**Screening crystals of two elements for a wanted minimum direct gap**

This search goes through 13 crystals of two elements to find one with a minimum direct gap of 2.8 eV, within 0.2 eV. The minimum direct gap is calculated for one candidate at a time, using PBEsol in GPAW.

For each candidate the mean atomic mass is already available:

```
candidate,structure,mean atomic mass (u)
ZrH4,Cmcm,19.1
SiGe7,C2/m,67.1
Si3Ge5,P-43m,55.9
Si15Ge,Amm2,30.9
ZnSe2,Pa-3,74.4
LiBr,rock salt,43.4
GeC,wurtzite,42.3
LiH,P6_3/mmc,4.0
SiSe2,I-42d,62.0
SiO2,Pna2_1,20.0
Sc2O3,R-3c,27.6
WO3,Imma,58.0
Os2Si3,Pbcn,92.9
```

Earlier results for crystals of two elements show that those with a higher mean atomic mass mostly have a smaller minimum direct gap. We use that to pick the next candidate.

Starting with SiGe7, we get 0.2 eV. That is too low, so we pick a crystal with a lower mean atomic mass next: Si15Ge, whose mean atomic mass is 30.9 u. It gives 0.6 eV. Too low, so the next candidate should have a lower mean atomic mass. We take LiH (4.0 u) and get 2.8 eV. So this crystal matches within the tolerance, and the search stops here.